# On the isotropic strain required for a given volume per atom of SnO (litharge)

For SnO (litharge), the isotropic strain is sought at which the volume per atom comes to 16.81 Å³, within 0.04 Å³. Each run is a calculation with r2SCAN+rVV10 in the unnamed plane-wave code. The set of settings at which calculations were possible is limited to -5.8, -0.8, -0.62, 0, +1.97, +2.51 and +5.69 %.

The first calculation, at 0 %, gives 17.14 Å³.

The search has so far produced a value that is too high. As a stretched lattice has more volume per atom, the next run is made at −0.62 %, which returns 16.82 Å³.

Since this agrees with the target of 16.81 Å³ to within the tolerance, the search concludes after two runs.